Selecting from films with (010) faces a crystal with a required ionisation energy

Out of 12 films with (010) faces, I looked for one with an ionisation energy of 5.48 eV, within 0.07 eV. Each candidate was calculated in turn using TPSS in VASP. The geometries come from an earlier relaxation with r2SCAN. Earlier calculations give the band gap for every candidate, as shown in the following table.

| candidate | crystal structure | film | band gap (eV) |
|---|---|---|---|
| Sn3Te2Se(010) | C2/m | 13.1 Å | 0.600 |
| GeSnO4(010) | Cmmm | 6.6 Å | 1.592 |
| Li5AlO4(010) | Pmmn | 9.6 Å | 3.377 |
| Al2InSb3(010) | Imm2 | 13.3 Å | 0.658 |
| RbK2Cl3(010) | Immm | 12.7 Å | 5.253 |
| In3SbAsP(010) | Imm2 | 6.6 Å | 0.244 |
| Cd3SeS2(010) | Imm2 | 12.6 Å | 1.450 |
| CdSb(010) | Pbca | 8.3 Å | 0.726 |
| Cd2TeSe(010) | Pmn2_1 | 8.9 Å | 1.488 |
| MgZn2Se3(010) | Imm2 | 6.1 Å | 2.380 |
| CaLiN(010) | Pnma | 3.6 Å | 0.329 |
| Pb5Se2S3(010) | Immm | 12.2 Å | 1.318 |

Previous results indicate that, for films with (010) faces, those with a larger band gap tend to have a higher ionisation energy as well. I used this to select the candidates.

I began with GeSnO4(010), which gives 7.71 eV. Since the result is too high, I moved to In3SbAsP(010), whose band gap is smaller at 0.244 eV, and this gives 4.67 eV. The last two results give a linear estimate of about 0.603 eV for the band gap. Among those left, Sn3Te2Se(010) comes nearest at 0.600 eV, and its result is 4.46 eV. For Sn3Te2Se(010) the value went the wrong way, which shows that the band gap does not decide everything. The search carries on from here. Since the result is too low, I moved to Cd2TeSe(010), whose band gap is larger at 1.488 eV, and this gives 5.50 eV. This lies close enough to the target of 5.48 eV, so the search ended with this crystal after four runs.